I am looking for the strain along [010] under uniaxial stress at which the density of ZrO2 (Pca2_1) comes to 6.03 g/cm³ (within 0.01 g/cm³), using PET-MAD-S 1.6 in UPET. My runs are restricted to -3, -1.5, 0, +1.5 and +3 %.

I started at 0 %, which gives 6.00 g/cm³. The value so far was too low. Since stretching a crystal usually lowers its density, I moved to −1.5 %, on the side this points to, and obtained 6.04 g/cm³. This is within the tolerance, so I stopped the search after two runs.